To find the share of Hf replaced by Ti at which Hf (hcp) has a density of 4.8 g/cm³ (within 0.4 g/cm³), calculations were run with PET-OMat-S using UPET. Within this data set, results can only be looked up at 0, 25, 50, 75 and 100 %.

Starting at 75 %, the calculation gives 7.2 g/cm³. Since the value is too high and the direction is not yet known, a second run is made at 100 %. The result is 4.6 g/cm³.

Since this falls within the tolerance, the search is complete. Interpolated between the runs, the point where the value is exactly 4.8 g/cm³ lies at about 98.1 %.